### Finding the biaxial strain in the (001) plane that sets the strain normal to the plane of Al2Ga3InN6 (Cm)

Which biaxial strain in the (001) plane brings the strain normal to the plane of Al2Ga3InN6 (Cm) to 2.03 %? We accept results within 0.20 %. Each run is done with UPET at the PET-OMat-S level. Only the settings -3, -1.5, +1.5 and +3 % are available for runs.

The search begins at -1.5 %, with a result of 1.07 %. The last result is too low. The relevant physics is that a crystal that is stretched in a plane usually gets thinner across it. -3 % lies on the side this suggests. Its result is 2.15 %. This value is close enough to the target of 2.03 %. The search took two runs.